Goal: find the share of Rb replaced by Li that brings the transverse speed of sound of RbI (rock salt) to 1.20 km/s, give or take 0.02 km/s. Method: PBEsol, code: Quantum ESPRESSO 7.5. Runs are possible only at 0, 25, 75 and 100 %.

We start at 100 % and get 1.86 km/s. Because the first run already used an extreme setting and its value was too high, the search can only move in one direction. We tried 75 % next, which gives 1.53 km/s. Going further in the same direction, we run at 25 % and obtain 1.27 km/s. The linear estimate from the two latest results is about 12 %. At 0 %, the nearest available setting, the result is 1.21 km/s. This is within the tolerance, and the search is complete after four runs.